A crystal is sought among 11 crystals that contain oxygen whose density lies within 0.1 g/cm³ of 7.0 g/cm³. The candidates are calculated in turn with PBE, run in CP2K. Known mean atomic masses of the candidates:

```
candidate          mean atomic mass (u)
VGaSb4O10 (Cm)                       48
CaTiO3 (I4/mcm)                      27
Si2GeSnO8 (Imm2)                     31
BaSrZr2O6 (Cmmm)                     50
Sc2SeO2 (I4/mmm)                     40
ZrPbSeO2 (P4/mmm)                    82
WSnO5 (Amm2)                         55
Ca2HfSnO6 (Amm2)                     47
TaNbO4 (P-42_1m)                     56
SiGeO4 (P-42_1m)                     27
BaCaZr2O6 (Amm2)                     46
```

Earlier results for crystals that contain oxygen show that those with a higher mean atomic mass mostly have a higher density. This guides the choice of candidates. First, CaTiO3 is calculated, with a density of 3.9 g/cm³. This is too low, so a crystal with a higher mean atomic mass is taken next: ZrPbSeO2, with 82 u. It gives 7.0 g/cm³. The search ends here after two runs: this crystal meets the target.